Find which of 10 films that contain selenium has an ionisation energy within 0.05 eV of 5.18 eV. Each candidate is calculated in turn, using PBE+D3(BJ) in SIESTA. The crystal structures had previously been relaxed with PBE.

We begin with the band gap of each candidate, known from earlier calculations.

| candidate | crystal structure | film | band gap (eV) |
|---|---|---|---|
| MgHgTeSe(11-20) | R3m | 13.5 Å | 1.208 |
| Mg5Se2S3(11-20) | R3m | 6.2 Å | 2.969 |
| ZnCd2Se3(100) | I-4m2 | 8.5 Å | 1.608 |
| BeCdTeSe(11-20) | P3m1 | 10.4 Å | 1.827 |
| Zn2SeS(11-20) | P3m1 | 5.9 Å | 2.787 |
| MgZnSe2(10-10) | P6_3mc | 3.6 Å | 2.736 |
| CsBSe3(001) | P2_1/c | 6.1 Å | 1.570 |
| Sb4Te5Se(010) | Cm | 4.2 Å | 1.509 |
| Cd5Se2S3(11-20) | R3m | 8.5 Å | 1.706 |
| InCuSe2(110) | I-42d | 8.3 Å | 0.729 |

In earlier results for films that contain selenium, the band gap and ionisation energy mostly rise together, a larger band gap going with a higher ionisation energy. This shapes the choice. Starting with ZnCd2Se3(100), the calculated ionisation energy is 5.74 eV. Above target, so the next candidate has a smaller band gap. This is MgHgTeSe(11-20), at 1.208 eV, giving 5.15 eV. This crystal therefore meets the requirement, which ends the search.